## Finding the strain along [100] under uniaxial stress that gives CsGeI2Br (Pmmm) a chosen density

Which strain along [100] under uniaxial stress gives CsGeI2Br (Pmmm) a density of 4.44 g/cm³, to within 0.01 g/cm³? PBE runs in GPAW settle this. Runs are possible only at the following settings: -2, -1, 0, +1 and +2 %.

First run: -2 %, giving 4.47 g/cm³. -1 % is chosen next, because the value is too high and stretching a crystal usually lowers its density. It gives 4.44 g/cm³. This lies within the tolerance of the target, so no further run is needed. Total: two runs.